Finding the biaxial strain in the (001) plane that gives Li4NF (I4_1/a) a chosen in-plane stress

Our task is to find the biaxial strain in the (001) plane at which Li4NF (I4_1/a) has an in-plane stress of 1.39 GPa, within 0.30 GPa. Calculations with PBEsol, run in Quantum ESPRESSO 7.5, will answer it. Only the settings -2.4, -1.2, +1.2 and +2.4 % are open to calculation, and no values in between can be tried.

At +2.4 %, the starting point, the result is 2.89 GPa. So far the value is too high. Physics gives a clear hint here: more stretching needs more tensile stress. Following that hint, we move to +1.2 % and obtain 1.52 GPa. That is close enough to the target of 1.39 GPa, so we stop.